### Target maximum zone-centre phonon frequency without LO shift among crystals of space group P2 that contain oxygen

Which of 15 crystals of space group P2 that contain oxygen has a maximum zone-centre phonon frequency without LO shift of 755 cm⁻¹, within 10 cm⁻¹? I calculate the maximum zone-centre phonon frequency without LO shift with MACE-MPA-0 in MACE, one candidate at a time. I list below the mean nearest-neighbour distance of each candidate, as known from earlier calculations.

| candidate | mean nearest-neighbour distance (Å) |
|---|---|
| Hf3SiGe2O12 | 1.7739 |
| Hf2TiNbO8 | 2.0220 |
| LaYTaNbO8 | 2.0064 |
| ZrTi3O8 | 1.8994 |
| YTaNbInO8 | 1.9853 |
| CaHfTa2O8 | 1.9804 |
| ZrHf2NbO8 | 2.0701 |
| HfSiGeO6 | 1.7029 |
| MgTa2SiO8 | 1.8743 |
| YTaNbAlO8 | 1.9461 |
| TiSiGeO6 | 1.6892 |
| Y2TaNbO8 | 1.9939 |
| LaLuTa2O8 | 1.9980 |
| MgHfTa2O8 | 1.9675 |
| HfTiV2O8 | 1.9163 |

For crystals of space group P2 that contain oxygen, a larger mean nearest-neighbour distance has mostly gone with a lower maximum zone-centre phonon frequency without LO shift in earlier results, and this guided my choice. The first candidate is ZrTi3O8, with a maximum zone-centre phonon frequency without LO shift of 781 cm⁻¹. That is too high, so I take a crystal with a larger mean nearest-neighbour distance next: HfTiV2O8, with 1.9163 Å. It gives 750 cm⁻¹. With this result, the search is complete. This is the crystal I was after.